**Finding the pressure at which NbC (rock salt) reaches a target longitudinal speed of sound**

Target: a longitudinal speed of sound of 8.98 km/s for NbC (rock salt), within 0.01 km/s. Setting to vary: pressure. Each value is calculated with PBEsol in Quantum ESPRESSO. Only 0, 2.5, 5 and 7.5 GPa can be used as settings.

We start at 0 GPa. The result is 8.75 km/s.

As the first run was made at an end of the range and fell short, there is just one direction left to explore. Trying 5 GPa gives 8.91 km/s.

Draw a straight line through the last two points. It hits the target near 7.2 GPa. The next run is at 7.5 GPa and gives 8.98 km/s.

This is within the tolerance. The search ends after three runs.